# Finding the strain along [0001] under uniaxial stress that gives NaNbO3 (R3c) a chosen uniaxial stress

The uniaxial stress of NaNbO3 (R3c) is to be brought to 1.199 GPa, within 0.200 GPa, by choosing the strain along [0001] under uniaxial stress. PBE calculations in Quantum ESPRESSO 7.5 are used. The possible settings are -1.5, -0.75, +0.75 and +1.5 %. Values between them were not calculated.

At +1.5 %, the first result is 2.193 GPa. The last result was too high. In general, more stretching needs more tensile stress. This led to +0.75 % as the next setting, with a result of 1.096 GPa.

This is within the tolerance, and the search ended. Interpolation between the runs gives exactly 1.199 GPa at about +0.820 %.